Among 13 crystals that contain tungsten, one was sought with a formation energy of −2.4402 eV/atom, within 0.1000 eV/atom. The PBE calculations, run in VASP, took one candidate at a time.

For each candidate, the volume per atom was known from previous calculations. These values are collected in the following table.

| candidate | structure | volume per atom (Å³) |
|---|---|---|
| W2Mo5 | C2/m | 15.91 |
| NaSrLaWO6 | F-43m | 15.73 |
| Ti3WO8 | Cmmm | 10.96 |
| Mn3W3B | Fd-3m | 12.59 |
| V3Ni2WC | Fd-3m | 12.07 |
| HfGa6W | C2/m | 16.29 |
| ZrTiW2Si4 | Pm | 15.22 |
| TiWO4 | I-4m2 | 11.25 |
| VCrW2N4 | Pmm2 | 9.40 |
| RuW3 | P2/m | 15.66 |
| Ta2WSi4Ge2 | C2 | 14.90 |
| WMo | P2_1/m | 15.99 |
| Ni3W2Si | P6_3/mmc | 12.25 |

Earlier results for crystals that contain tungsten showed that those with a larger volume per atom mostly had a higher formation energy, and this guided the choice.

The calculation for Ti3WO8, the first candidate, gave −2.7346 eV/atom.

Too low, and the search moved to a larger volume per atom, choosing TiWO4 (11.25 Å³), which gave −2.3793 eV/atom.

This crystal met the target, and the search ended there.